The pressure that gives Ni3Sn4 (C2/m) a chosen change in volume per atom

Runs with PBEsol in VASP 6.6.1 determine the pressure at which Ni3Sn4 (C2/m) has a change in volume per atom of -12.08 %, within 0.40 %. Only the settings 5, 10, 15 and 20 GPa are available for this search.

A first run at 10 GPa returns -7.03 %.

The result lies above the target. A second run at 15 GPa shows the direction and gives -9.66 %.

A linear estimate from the last two runs puts the target near 19.6 GPa. The run at 20 GPa, the closest setting available, gives -11.94 %.

This meets the target of -12.08 % within the tolerance, so no further run follows.